The task was to find the pressure at which the density of MgAl2O4 (spinel) reached 3.568 g/cm³, within 0.004 g/cm³. This was answered with calculations using PET-OMAD-S in UPET. Runs could be carried out only at 0, 1.5, 3 and 4.5 GPa.

A first run was made at 0 GPa. It gave 3.541 g/cm³.
Because pressure raises the density, a value that was too low pointed towards 3 GPa. The run at 3 GPa gave 3.597 g/cm³.
Drawing a straight line through the last two results gave about 1.4 GPa for the target. The run at 1.5 GPa, the nearest possible setting, gave 3.570 g/cm³.
With this result inside the tolerance, the search was complete after three runs.